The question is at which strain along [1-100] under uniaxial stress the minimum direct gap of BN (P6_3/mmc) comes to 3.58 eV, within 0.01 eV. It was answered by calculations with rev-vdW-DF2 using Quantum ESPRESSO 7.5. Only the values -0.8, 0, +0.8 and +1.6 % can be sampled in the calculations.

Initially, a value of 3.56 eV was obtained at 0 %. As the value was too low and the direction of change was not yet known, a second run was made at −0.8 %. It gave 3.58 eV. This result is within the tolerance, so the search was concluded.